Question: at which biaxial strain in the (001) plane does the density of AlGa4AsP4 (Imm2) reach 3.935 g/cm³, within 0.007 g/cm³? We answer this with PET-OMat-S calculations in UPET 0.3.1. The list of possible settings is fixed: -1.6, -0.8, 0, +0.8 and +1.6 %. Runs at other settings are not possible.

We start at +1.6 %. The result is 3.849 g/cm³. The search stands at a value that is too low. It is known that stretching a crystal usually lowers its density. Following that, the next setting is +0.8 %. It gives 3.882 g/cm³.

A linear estimate from the last two points puts the target near -0.48 %. We run -0.8 %, the closest setting. It gives 3.952 g/cm³. The target lies between the results at -0.8 % and +0.8 %. So the next run is at 0 %, between them. It gives 3.916 g/cm³. The target of 3.935 g/cm³ lies between the results for -0.8 % and 0 %. These two settings are neighbours. Neither result falls within the tolerance. The nearest is -0.8 %, at 3.952 g/cm³. A linear estimate puts the matching setting at about -0.42 %.